The question was which of these 8 crystals of space group R-3m has a mean nearest-neighbour distance of 2.232 Å, give or take 0.020 Å. I ran the candidates one by one with PBEsol in CP2K 2026.2.

The table lists the mean atomic mass of each candidate. These values were known beforehand.

```json
[
  {"candidate": "Sn5Te3Se2", "mean atomic mass (u)": 113.43},
  {"candidate": "PtRh", "mean atomic mass (u)": 149.00},
  {"candidate": "Ru3Pb2Se2", "mean atomic mass (u)": 125.08},
  {"candidate": "CaMgO2", "mean atomic mass (u)": 24.10},
  {"candidate": "Al3Ru", "mean atomic mass (u)": 45.50},
  {"candidate": "NbCu", "mean atomic mass (u)": 78.23},
  {"candidate": "Pd3Pb2Se2", "mean atomic mass (u)": 127.37},
  {"candidate": "ZrHfC2", "mean atomic mass (u)": 73.43}
]
```

Earlier results help here. For crystals of space group R-3m, those with a higher mean atomic mass mostly show a larger mean nearest-neighbour distance. So the mean atomic mass guides the search.

The first candidate was Pd3Pb2Se2. Its mean nearest-neighbour distance came out at 2.628 Å. The value was too high, so the next candidate needed a lower mean atomic mass. ZrHfC2 has 73.43 u. Its result was 2.308 Å. Too high. Next was Al3Ru, with a lower mean atomic mass of 45.50 u. The result was 2.620 Å. The rule of thumb failed for Al3Ru. Its result moved away from the target, so mean atomic mass doesn't decide everything. The search went on. Since the result exceeds the target, the next candidate has a lower mean atomic mass. This is CaMgO2 (24.10 u), which gives 2.225 Å. That matches 2.232 Å within the tolerance. This is the one. It took four runs.